## Finding a crystal with a chosen minimum direct gap among crystals that contain magnesium

The goal is a minimum direct gap of 1.57 eV, within 0.20 eV, found among 12 crystals that contain magnesium. The minimum direct gap of each candidate is calculated in turn with HSE06 in VASP 6.6.1. The geometries used here had been relaxed with r2SCAN first.

Already known for all candidates is the mean atomic mass, listed below.

```
candidate          structure  mean atomic mass (u)
KMgF3       cubic perovskite                  24.1
MgTe                P4_2/mnm                  76.0
Mg3SeS2                 P3m1                  36.0
MgHfO3                   R-3                  50.2
Ca2MgTe3               P-3m1                  81.2
MgZn2S3                P-3m1                  41.9
MgZn2HgTe4             P-4m2                 108.3
MgS                 P4_2/mnm                  28.2
MgZnCd2O4               Amm2                  47.3
Mg4HfTiSe8            P222_1                  68.2
MgCdSe2                P-4m2                  73.7
CaMgC2O6                 R-3                  18.4
```

The choice is guided by earlier results for crystals that contain magnesium. There, crystals with a higher mean atomic mass mostly had a smaller minimum direct gap. The first candidate is Ca2MgTe3. Its minimum direct gap comes out at 3.18 eV. Since the result is too high, we turn to MgZn2HgTe4, which has a higher mean atomic mass (108.3 u). It gives 1.57 eV. Found it after two runs. The search ends.